At which shear strain between [001] and [110] does the mean nearest-neighbour distance of ZnTe (zinc blende) reach 2.6024 Å, within 0.0010 Å? Calculations with bond-order in LAMMPS 22 Jul 2025 answer this. For this question the available settings are 0, +1.5, +3 and +4.5 %, and the answer must be drawn from among them.

We begin at +4.5 % and obtain 2.5958 Å. The first run used a setting at one end of the available range, and its value came out too low. Only the settings on one side of it therefore remain, and the next is +1.5 %, which gives 2.6054 Å.

A linear estimate from the last two runs places the target near +2.4 %. We take the nearest available setting, +3 %, and obtain 2.6005 Å. Between the results for +1.5 % and +3 %, which are neighbours among the available settings, lies the target of 2.6024 Å. Neither result falls within the tolerance, so no setting satisfies the search. The nearer is +3 %, giving 2.6005 Å, and a straight line between the two results would reach the target at about +2.4 %.